A wanted formation energy and where to find it among crystals of four elements

Using MACE-MPA-0 in MACE 0.3.16, we calculate the formation energy of 16 crystals of four elements one at a time until we find one that reaches -0.970 eV/atom within 0.100 eV/atom. The mean atomic mass of each candidate is known beforehand and is listed below.

```
candidate    structure  mean atomic mass (u)
LaYSc2O6         Fm-3m                 41.37
NaZnHBr2          Pmmm                 49.84
Li4InAg2Bi         R3m                 70.91
Mg2In2HgPb          Pm                114.34
SrCaC2O6           R-3                 24.77
ScHf5FeSb2        Amm2                137.42
BaCaHf2O6         P4mm                 63.04
CuAgBi2O4        P-6m2                 81.67
VWMoC             P3m1                 85.69
AlGaIn2Sb4        P3m1                101.67
TiNb2Co7Mo3        R3m                 71.85
HfTiFe2H2         Amm2                 56.68
Sc2Ga2SiO8        C2/m                 29.65
LaGa2BiO6          R32                 58.33
Sr2HfSiO6        Fm-3m                 47.78
Mg2InCuS4        I-42m                 44.40
```

For crystals of four elements, earlier results suggest that the mean atomic mass and the formation energy tend to rise together: a higher mean atomic mass mostly comes with a higher formation energy. This helps us choose among the candidates. We start with AlGaIn2Sb4, whose formation energy comes out as -0.131 eV/atom. Since the result is too high, CuAgBi2O4 comes next. Its mean atomic mass of 81.67 u is lower. The calculation gives -0.954 eV/atom. With this result inside the tolerance, we have found the crystal we were looking for.